### Finding the biaxial strain in the (0001) plane that gives Zn2NCl (P3m1) the right mean nearest-neighbour distance

At what biaxial strain in the (0001) plane does Zn2NCl (P3m1) arrive at a mean nearest-neighbour distance of 2.0611 Å, give or take 0.0010 Å? The search below answers this with PBE+D3(BJ) calculations in VASP 6.6.1. Runs are available at 0, +1, +2 and +3 % and at no other settings.

Starting at 0 %, the calculation returns 2.0547 Å. So far the result is too low. Physics offers a guide here: stretching a crystal usually moves its atoms apart. Following that hint, the next run uses +2 % and yields 2.0682 Å.

A linear estimate from the last two runs points to roughly +0.9 %, so the next run uses the nearest available setting, +1 %, and yields 2.0614 Å. This is within the tolerance of the target value, so no further runs are needed.

Here is the full set of runs, in the order in which they were performed.

```
strain (%)  mean nearest-neighbour distance (Å)
0                                        2.0547
2                                        2.0682
1                                        2.0614
```